### Screening crystals that contain zinc for minimum optical phonon frequency

The aim is a crystal among 8 crystals that contain zinc whose minimum optical phonon frequency is 138 cm⁻¹, within 1 cm⁻¹. The minimum optical phonon frequency is obtained with SG4 in VASP 6.6.1 for one candidate after another. Earlier calculations give the mean nearest-neighbour distance for every candidate, as listed below.

<table>
<tr><th>candidate</th><th>structure</th><th>mean nearest-neighbour distance (Å)</th></tr>
<tr><td>ZnCu2GeSe4</td><td>I-42m</td><td>2.3864</td></tr>
<tr><td>ZnHg3Te4</td><td>P-43m</td><td>2.7114</td></tr>
<tr><td>ZnS</td><td>wurtzite</td><td>2.3189</td></tr>
<tr><td>Mg5ZnTe6</td><td>P-31m</td><td>2.9045</td></tr>
<tr><td>ZnCdSeS</td><td>Pmm2</td><td>2.4189</td></tr>
<tr><td>Zn2GaAgTe4</td><td>I-42m</td><td>2.6403</td></tr>
<tr><td>TiZnO3</td><td>R-3</td><td>1.9018</td></tr>
<tr><td>Sc2ZnGa</td><td>P4/mmm</td><td>2.8662</td></tr>
</table>

The choice among crystals that contain zinc is guided by earlier results. Within crystals that contain zinc, a larger mean nearest-neighbour distance mostly comes with a lower minimum optical phonon frequency.

1. ZnHg3Te4 comes first and gives a minimum optical phonon frequency of 17 cm⁻¹.
2. With the value too low, the next candidate is TiZnO3, with a smaller mean nearest-neighbour distance (1.9018 Å). It yields 138 cm⁻¹.

This crystal satisfies the target, and no further candidates are needed.